Calculations with PET-MAD-S 1.6 in UPET are made one candidate at a time, to find which of 10 crystals of two elements has a Young's modulus of 54.8 GPa, within 10.0 GPa.

Previous calculations supply the mean nearest-neighbour distance for all of the candidates, collected here.

| candidate | structure | mean nearest-neighbour distance (Å) |
|---|---|---|
| NbO2 | rutile | 2.0102 |
| ThSn3 | Cu3Au type | 3.3294 |
| AlCu3 | Cu3Au type | 2.5777 |
| SrSn2 | P4_332 | 3.0625 |
| WMo2 | Fmmm | 2.7355 |
| MoSi2 | P6_222 | 2.5532 |
| Ga4Ru3 | C2/m | 2.5215 |
| ZrN | rock salt | 2.2998 |
| ZrO2 | P4_2/mnm | 2.1052 |
| BN | zinc blende | 1.5610 |

Guided by earlier results for crystals of two elements, the search relies on the finding that those with a larger mean nearest-neighbour distance mostly show a lower Young's modulus. Starting with Ga4Ru3, the calculation gives 94.9 GPa. Above the target, then. Next in line is AlCu3, chosen for its larger mean nearest-neighbour distance of 2.5777 Å, and it gives 161.1 GPa. Here AlCu3 goes the wrong way, which shows that mean nearest-neighbour distance is not the whole story. The search continues. Since the value is above the target, WMo2 follows, its mean nearest-neighbour distance of 2.7355 Å being larger. It returns 271.3 GPa. The result for WMo2 moved away from the target, against the rule of thumb, so mean nearest-neighbour distance is not all that counts. The search goes on. Since the value is above the target, ThSn3 follows, its mean nearest-neighbour distance of 3.3294 Å being larger. It returns 57.8 GPa. This is the crystal the search was looking for, found after four runs.